The target is a volume per atom of 10.067 Å³ for Ni3N (P6_322), with a tolerance of 0.020 Å³. The biaxial strain in the (0001) plane is varied, and each setting is calculated with PBE in Quantum ESPRESSO 7.5. Only the values -2, -1, 0, +1 and +2 % can be sampled in the calculations.

At 0 %, the first run gives 9.898 Å³. The last value was too low. It is known that stretching a crystal usually gives it more volume. This points to +2 % as the next setting. The run gave 10.071 Å³. The result is within the tolerance, so the search stops. In total we made two runs. By interpolation, the value would be exactly 10.067 Å³ at about +1.95 %.